CdSe (zinc blende): share of Se replaced by S required for a target mean nearest-neighbour distance

For CdSe (zinc blende), the share of Se replaced by S giving a mean nearest-neighbour distance of 2.64 Å within 0.01 Å is located with PET-OMAD-S calculations in UPET 0.3.1. Runs exist for 0, 25, 50, 75 and 100 % and for no other setting.

At 100 %, the first run yields 2.52 Å. With the first run at an end of the range and its value too low, the remaining candidates all lie on one side. 50 % comes next and yields 2.56 Å. Right direction, but not far enough. The next run, at 0 %, gives 2.63 Å. This meets the target within tolerance, which ends the search.